The aim is to find, among 14 crystals that contain aluminium, one with a bulk modulus of 73.99 GPa, to within 6.00 GPa. Candidates are calculated one after another with PBE, using VASP 6.6.1.

The mean nearest-neighbour distance of each candidate is known from earlier calculations:

```
candidate    structure  mean nearest-neighbour distance (Å)
AlB2            P6/mmm                                 1.96
GaAl3N4          P-43m                                 1.91
AlIn2As3         I-4m2                                 2.59
Al2AsN           P-4m2                                 2.10
Al2CuO4         spinel                                 1.94
AlGa2As3          Imm2                                 2.48
Sc2AlBiO6          R-3                                 2.02
Al2Ga3InSb6       P3m1                                 2.70
Al3SbPN           P3m1                                 2.19
LaLuAl2O6        I-42m                                 2.00
Al3SbAs2          P3m1                                 2.52
Al5SbAs3P          R3m                                 2.47
Al2Ni             Immm                                 2.55
AlNi3C           Pm-3m                                 2.04
```

Among crystals that contain aluminium, a larger mean nearest-neighbour distance has mostly gone with a lower bulk modulus in earlier results. The search uses this to pick candidates. The first candidate is Al5SbAs3P, with a bulk modulus of 64.86 GPa. The result is too low. We move to a crystal with a smaller mean nearest-neighbour distance, Al3SbPN (2.19 Å), which gives 70.10 GPa. The result is within the tolerance. This is the crystal we were searching for.